This part of the data set records a search for the biaxial strain in its plane that brings the mean nearest-neighbour distance of Hf3TeS5 (single layer) to 2.638 Å, to within 0.002 Å, using calculations with PBE in GPAW. The settings available for runs are 0, +1.5, +3 and +6 %, and each run uses exactly one of them.

Starting at 0 %, the value obtained is 2.593 Å.

The value so far was too low, and since stretching a crystal usually moves its atoms apart, the search moved to +1.5 %, which gave 2.604 Å.

According to a linear estimate based on the last two runs, the target is reached at about +6.1 %. The nearest available setting is +6 %, where the result is 2.638 Å.

That result lies close enough to the target of 2.638 Å, and no further runs were needed.

All of the runs discussed so far are collected in the following table, in the order in which they were made.

```
strain (%)  mean nearest-neighbour distance (Å)
0                                         2.593
1.5                                       2.604
6                                         2.638
```